This search targets a density of 2.90 g/cm³, within 0.01 g/cm³, for Mg2SO (P4/mmm), varying the biaxial strain in the (001) plane. All runs use PBEsol in VASP. Runs can be performed at -1, -0.5, 0, +0.5 and +1 %, and at no other setting.

Run 1 is made at 0 % and gives 2.92 g/cm³. It is known that stretching a crystal usually lowers its density. As the value was too high, the search moved to +1 %, and the result was 2.87 g/cm³. The linear estimate from the last two runs is about +0.40 %. The run is made at +0.5 %, the nearest available setting, and gives 2.90 g/cm³. The result agrees with the target of 2.90 g/cm³ within the tolerance, so no further runs were made.